Which of 11 crystals of space group P-3m1 reaches a density of 3.51 g/cm³, within 0.10 g/cm³? To answer this, I computed the density of one candidate at a time with PBE+D3(BJ) in VASP 6.6.1.

For all candidates the mean atomic mass is available beforehand. I list it in the following table.

| candidate | mean atomic mass (u) |
|---|---|
| ZrHSe2 | 62.54 |
| WS2 | 82.65 |
| ZnW2Br4 | 107.53 |
| InSe8 | 82.95 |
| Al2Te2O | 65.03 |
| Si2Br3 | 59.18 |
| SnSe2 | 92.22 |
| Bi2Br3 | 131.53 |
| SnAs2Se2 | 85.30 |
| Zr4HSe8 | 76.74 |
| TiP2O2 | 28.36 |

Among crystals of space group P-3m1, a higher mean atomic mass has in earlier calculations mostly gone together with a higher density, and I relied on this to choose the next candidate.

1. I began with WS2 and found a density of 6.76 g/cm³.
2. The value exceeds the target. I therefore chose a candidate with a lower mean atomic mass, namely TiP2O2 (28.36 u), and obtained 3.50 g/cm³.

This crystal is therefore the one I was looking for.